There are 12 gold-doped crystals to choose from. The aim is a substitution energy of 10.145 eV, within 0.400 eV. Candidates are calculated one after the other with r2SCAN in VASP 6.6.1.

Each candidate's distance to the site's neighbours is available from earlier calculations. These values appear in the table that follows.

| candidate | crystal structure | defect | mean distance to neighbours (Å) |
|---|---|---|---|
| CaMgF4 | I4_1md | Au-doped, cell of 24 atoms | 2.27 |
| TiO2 | I4_1/amd | Au-doped, cell of 30 atoms | 2.05 |
| MgSiN2 | R-3m | Au-doped, cell of 28 atoms | 2.27 |
| Bi2SeO2 | I4/mmm | Au-doped, cell of 25 atoms | 2.55 |
| LiPd2Ge | Heusler | Au-doped, cell of 32 atoms | 2.64 |
| Zr2Rh | I4/mcm | Au-doped, cell of 24 atoms | 2.86 |
| NaZnSb | P4/nmm | Au-doped, cell of 24 atoms | 2.84 |
| Al2PtRu | Heusler | Au-doped, cell of 32 atoms | 2.64 |
| ZnCd3Te4 | P-43m | Au-doped, cell of 32 atoms | 2.73 |
| FeNi3 | Cu3Au type | Au-doped, cell of 32 atoms | 2.57 |
| PdTe | NiAs type | Au-doped, cell of 32 atoms | 2.89 |
| AlPt3 | P4/mbm | Au-doped, cell of 32 atoms | 2.85 |

The choice is guided by a trend. For gold-doped crystals, those with a larger distance to the site's neighbours mostly show a lower substitution energy.

The starting candidate is Au-doped NaZnSb. The value obtained is 0.144 eV.

The value is too low. A smaller distance to the site's neighbours is called for, so Au-doped CaMgF4 comes next (2.27 Å). The result is 9.937 eV.

This crystal meets the requirement, and the search ends.